# Search over biaxial strain in the (0001) plane for a target basal-plane product of resistivity and mean free path in Ti (hcp)

For Ti (hcp), the biaxial strain in the (0001) plane was sought at which the basal-plane product of resistivity and mean free path equalled 12.987 ×10⁻¹⁶ Ω m² to within 0.060 ×10⁻¹⁶ Ω m². All runs used PBEsol in Quantum ESPRESSO. Runs were restricted to -1.6, -0.8, 0, +0.8 and +1.6 %.

The first run, at 0 %, gave 12.381 ×10⁻¹⁶ Ω m².

Too low. A further run at -0.8 % was made to establish the direction and returned 12.552 ×10⁻¹⁶ Ω m².

Moving further in the same direction, a run at -1.6 % yielded 12.981 ×10⁻¹⁶ Ω m².

This was within the tolerance, and the search ended after three runs.